**Crystals that contain niobium: looking for a chosen density**

Using BLYP in SIESTA 5.4.2, we go through 12 crystals that contain niobium one by one, looking for a density of 4.23 g/cm³ within 0.20 g/cm³. For every candidate, the mean atomic mass is known in advance. Here they are:

```
candidate   structure  mean atomic mass (u)
LiNb2AgO6          R3                  39.7
Nb2O5            C2/m                  38.0
NbMo             Cmmm                  94.4
KLiNb2O6           R3                  32.8
NbW              Cmmm                 138.4
Nb2O5            C2/c                  38.0
TaNbO5             Pm                  50.6
ZrNb2N3          Immm                  53.2
Ca2NbBiO6      P4/mmm                  47.8
NbVO4            Cmmm                  34.6
Ba2YNbO6        Fm-3m                  55.2
MgNb2Pb3O9      P-3m1                  65.0
```

Past results for crystals that contain niobium point the way: a higher mean atomic mass has mostly come with a higher density, and the choice follows from that. Our first calculation is for NbMo and gives 8.95 g/cm³. The result is too high, so the next mean atomic mass should be lower. Nb2O5 (C2/c) has 38.0 u. It gives 4.89 g/cm³. The value lies above the target, and KLiNb2O6, whose mean atomic mass of 32.8 u is lower, is tried next. The result is 4.06 g/cm³. This is the crystal we were looking for, so the search stops here.